# Finding a crystal with a chosen longitudinal speed of sound among crystals that contain lithium

Which of 8 crystals that contain lithium has a longitudinal speed of sound of 4.51 km/s, within 0.10 km/s? To find out, we calculate the longitudinal speed of sound of one candidate after another with LDA in ABINIT. For each candidate, the mean nearest-neighbour distance is already known from previous calculations. The values are:

| candidate | structure | mean nearest-neighbour distance (Å) |
|---|---|---|
| LiH | rock salt | 1.955 |
| LiZnAs | half-Heusler | 2.509 |
| LiF | rock salt | 1.953 |
| NaLi2As | Heusler | 2.713 |
| LiBeSb | P4/nmm | 2.595 |
| LiCdBi | half-Heusler | 2.904 |
| LiZnP | half-Heusler | 2.423 |
| LiZnN | half-Heusler | 2.072 |

In earlier results for crystals that contain lithium, crystals with a larger mean nearest-neighbour distance were mostly found to have a lower longitudinal speed of sound. This is taken into account when selecting the next candidate. We start with LiZnP, which gives 6.31 km/s. The result lies above the target. We therefore move to a larger mean nearest-neighbour distance and calculate NaLi2As (2.713 Å), which yields 5.16 km/s. From a linear estimate through the last two results, the target lies near a mean nearest-neighbour distance of 2.877 Å. The closest remaining candidate is LiCdBi, at 2.904 Å, which gives 3.03 km/s. The search ends here without a match. Based on the results so far and the rule that guided the search, the wanted crystal should have a mean nearest-neighbour distance between 2.713 Å and 2.904 Å, but none of the untried candidates falls in that range. The closest result came from NaLi2As, at 5.16 km/s.